The aim is to find the strain along [11-20] under uniaxial stress at which SbI3 (P6_3) has a minimum direct gap of 2.064 eV, to within 0.007 eV. Each trial setting is calculated with r2SCAN+D3(BJ) using VASP. Runs are available at -3.6, -2.4, -1.2 and 0 % and at no other settings.

At 0 %, the starting point, the calculation yields 2.181 eV. With the first run at a limit of the range and its value too high, the remaining choices all lie on one side. The run at -1.2 % yields 2.172 eV.

The last step did not go far enough, although its direction was right. A run further along, at -2.4 %, yields 2.068 eV. That is within the tolerance, and the search stops here, after three runs in total.